Finding the pressure that gives SrHfAl2O6 (R32) a chosen band gap

The band gap of SrHfAl2O6 (R32) is to be brought to 4.39 eV, within 0.01 eV, by a suitable choice of pressure. The calculations use r2SCAN in the unnamed plane-wave code. Calculations can be run only at the settings 0, 1.5, 3 and 4.5 GPa, so the answer has to be taken from among these values.

A first run is made at 4.5 GPa. It gives 4.44 eV. The search began at the edge of the available settings, where the result came out too high. This leaves one direction open, and the run with 3 GPa gives 4.41 eV. A linear estimate from the last two results places the target near 2.0 GPa, so the next run is at 1.5 GPa, the closest setting. It gives 4.39 eV. Since this falls within the tolerance, the search is complete after three runs.